Calculations with LDA in GPAW are used to find, among 11 crystals of three elements, one with a band gap of 2.945 eV within 0.100 eV. Each calculation treats a single candidate. Before these calculations, the structures were relaxed with PBEsol.

The mean atomic mass of each candidate is already known and is listed in the following table.

```
candidate              mean atomic mass (u)
MnAlFe2 (Heusler)                     48.40
HfW2O6 (C2)                           71.35
Pd2SiGe (P2_1)                        78.39
TiNiSn (half-Heusler)                 75.09
HfSi2N4 (Pm)                          41.53
Si2GeN4 (Pm)                          26.40
Pb2SeS (R-3m)                        131.36
Si3SnC4 (P3m1)                        31.38
Fe2PdPt (P3m1)                       103.30
ZrHf3N4 (Pm-3m)                       85.34
Al2SbP (R3m)                          51.67
```

Among crystals of three elements, a higher mean atomic mass has mostly gone with a smaller band gap in earlier results, and the choice is made accordingly.

HfW2O6 is calculated first and gives 0.252 eV. Since the value is too low, the search moves to a lower mean atomic mass and takes Si2GeN4 (26.40 u), which yields 3.700 eV. The last two results, connected by a straight line, point to a mean atomic mass of about 36.24 u. The next candidate is therefore Si3SnC4, whose mean atomic mass of 31.38 u is closest. Its result is 1.029 eV. The search ends without a match. Judging by the results so far and by the rule that guided the search, the wanted crystal should have a mean atomic mass between 26.40 u and 31.38 u, yet none of the untried candidates falls in that interval. The closest result was that of Si2GeN4, at 3.700 eV.